Density of Fe3Ni (Cu3Au type) as a function of biaxial strain in the (111) plane

Calculations with EAM in LAMMPS are used to determine the biaxial strain in the (111) plane at which Fe3Ni (Cu3Au type) has a density of 9.057 g/cm³, within 0.030 g/cm³. Calculations are available only at -3.6, -2.4, -1.2 and 0 %, so the question can be answered only for these settings.

The first run, at 0 %, gives 8.898 g/cm³. Given that stretching a crystal usually lowers its density, and that the present value is too low, the setting -2.4 % follows. Its result is 9.252 g/cm³.

According to a linear estimate from the last two runs, the target lies at about -1.1 %. A run at the nearest available setting, -1.2 %, gives 9.071 g/cm³. This lies within the tolerance, and the search ends.